Aim of this series: the strain along [0001] under uniaxial stress giving GaAlAs2 (R3m) a volume per atom of 22.20 Å³ within 0.01 Å³, found from runs with LDA in VASP 6.6.1. The runs were limited to -2.25, -1.5, -0.75 and 0 %. No other settings were possible.

The first run, at -1.5 %, gave 22.10 Å³.

Result too low. Because stretching a crystal usually gives it more volume, the search moved to -0.75 %, which returned 22.20 Å³.

This result was close enough to the target of 22.20 Å³, within the tolerance, and the search was finished.